# Searching crystals that contain tin for a given effective hole mass

Which of 11 crystals that contain tin has an effective hole mass of 0.90 mₑ, within 0.03 mₑ? The effective hole mass is calculated with GLLB-SC in GPAW, one candidate at a time. Atomic positions and cells were first relaxed with rVV10.

Earlier calculations give the band gap of each candidate:

<table>
<tr><th>candidate</th><th>band gap (eV)</th></tr>
<tr><td>Ge2Sn2TeS5 (P2_1)</td><td>1.9</td></tr>
<tr><td>Ge4Sn4Te9S3 (P1)</td><td>0.7</td></tr>
<tr><td>Ge2Sn2Te3S3 (P2_1)</td><td>0.6</td></tr>
<tr><td>CdSnO2 (P4/nmm)</td><td>1.8</td></tr>
<tr><td>GeSnBi4Se8 (C2/m)</td><td>0.8</td></tr>
<tr><td>Ge2SnPbSe3S (Cm)</td><td>1.5</td></tr>
<tr><td>GeSn3I8 (R-3m)</td><td>2.7</td></tr>
<tr><td>SnPb3TeSe3 (Pm)</td><td>0.6</td></tr>
<tr><td>Sn3Pb3Te3SeS2 (Cm)</td><td>0.7</td></tr>
<tr><td>Ge4Sn2Pb2SeS7 (Cm)</td><td>1.8</td></tr>
<tr><td>Ge3SnTeSe3 (Pm)</td><td>0.8</td></tr>
</table>

For crystals that contain tin, earlier results link a larger band gap to a larger effective hole mass in most cases, which helps pick the next candidate.

The search starts with SnPb3TeSe3, which gives 0.15 mₑ. The result falls short of the target, so a crystal with a larger band gap follows. Ge2Sn2TeS5, with 1.9 eV, gives 1.27 mₑ. By a straight line through the two latest results, the target lies near a band gap of 1.5 eV. Ge2SnPbSe3S, at 1.5 eV, is nearest and gives 0.79 mₑ. Below the target. CdSnO2 has a larger band gap, 1.8 eV, and gives 0.88 mₑ. This is the crystal that was looked for, so the search ends.